## Selecting point defects in crystals that contain arsenic by their change in volume per atom

The aim was to find which of 14 point defects in crystals that contain arsenic has a change in volume per atom of 1.0 %, within 0.1 %. Candidates were calculated one after another using r2SCAN in VASP.

The table below lists the distance to the site's neighbours of each candidate, taken from earlier calculations.

| candidate | crystal structure | defect | mean distance to neighbours (Å) |
|---|---|---|---|
| AlInAs2 | Cm | Si-doped, cell of 24 atoms | 2.4037 |
| GaIn2As3 | Imm2 | Si-doped, cell of 30 atoms | 2.4965 |
| In6As5N | P31m | Sn-doped, cell of 36 atoms | 2.1672 |
| CaLi2ZrAs4 | P4mm | 25% Mg | 2.6693 |
| AlInSbAs | P3m1 | 11.1% Sn | 2.6835 |
| Al7GaSb4As4 | Cm | 14.3% Cd | 2.7207 |
| Al2Ga4As3P3 | Pm | Se-doped, cell of 24 atoms | 2.5482 |
| Ca4As2O | I4/mmm | 10% Sn | 3.2489 |
| AlGaBiAs | I2_12_12_1 | 25% Si, +2% biaxial strain in the (001) plane | 2.5815 |
| Al2InSbAs2 | P3m1 | 11.1% Se | 2.6631 |
| B12AsP | R3m | C-doped, cell of 56 atoms | 1.7750 |
| Al2Ga2As3P | P-4m2 | N-doped, cell of 32 atoms | 2.0156 |
| Al2GaAs3 | P3m1 | 11.1% Si | 2.4088 |
| GaIn4As5 | R3m | Ge-doped, cell of 30 atoms | 2.5962 |

The search is guided by a trend seen in earlier results for point defects in crystals that contain arsenic. In these, a larger distance to the site's neighbours is mostly accompanied by a larger change in volume per atom.

The first candidate was Si-doped GaIn2As3, with a change in volume per atom of −0.3 %.

To raise the result, the next candidate needed a larger distance to the site's neighbours. Al7GaSb4As4 with 14.3% Cd, with 2.7207 Å, gave 1.7 %.

A straight line through the last two results puts the target at a distance to the site's neighbours of about 2.6422 Å. Of the remaining candidates, Al2InSbAs2 with 11.1% Se comes nearest, at 2.6631 Å, and it gave −0.8 %.

The last result fell short of the target. We therefore moved to a larger distance to the site's neighbours and calculated AlInSbAs with 11.1% Sn (2.6835 Å), obtaining 1.0 %.

It is therefore the crystal that was looked for. The search required four runs.